The question addressed is which of 8 crystals of space group I-4m2 has a formation energy of -0.14 eV/atom, within 0.03 eV/atom. The formation energy is calculated one candidate at a time with PBE in SIESTA.

Values of mean nearest-neighbour distance from earlier calculations are given below for each candidate.

<table>
<tr><th>candidate</th><th>mean nearest-neighbour distance (Å)</th></tr>
<tr><td>Ga3As2P</td><td>2.46</td></tr>
<tr><td>ZnPb2Se2S</td><td>2.72</td></tr>
<tr><td>LaFePtGe2</td><td>2.68</td></tr>
<tr><td>Mg2ZnSe2S</td><td>2.51</td></tr>
<tr><td>HfVO4</td><td>1.97</td></tr>
<tr><td>Al3As2P</td><td>2.45</td></tr>
<tr><td>In3As2P</td><td>2.65</td></tr>
<tr><td>Al3Ga2In2Sb7</td><td>2.74</td></tr>
</table>

The selection is guided by a trend seen in earlier results for crystals of space group I-4m2: where the mean nearest-neighbour distance is larger, the formation energy is mostly higher as well.

A first calculation was made for Mg2ZnSe2S, giving -1.12 eV/atom. Since the result was too low, ZnPb2Se2S was chosen next for its larger mean nearest-neighbour distance of 2.72 Å. A value of -0.45 eV/atom was obtained. The value is too low. The search moves to a larger mean nearest-neighbour distance. For Al3Ga2In2Sb7, with 2.74 Å, the result is -0.16 eV/atom. This is the crystal that was looked for, and no further candidates are examined. In total, three runs were required.